Setting the lattice parameter a of ZrHfMo4 (F-43m) by pressure

We want the pressure at which ZrHfMo4 (F-43m) has a lattice parameter a of 7.36 Å, give or take 0.01 Å. I used PBEsol in the unnamed plane-wave code to find it. At the moment the only settings I can compute are 0, 5, 10 and 15 GPa.

Starting at 0 GPa, I got 7.51 Å.

The current value is too high. The relevant fact here is that pressure usually shortens the lattice parameters. Following it, the next setting is 5 GPa. That run gives 7.46 Å.

A straight line through the last two runs reaches the target at about 15.0 GPa. The nearest available setting is 15 GPa, which gives 7.35 Å.

This one is within the tolerance. The search is finished.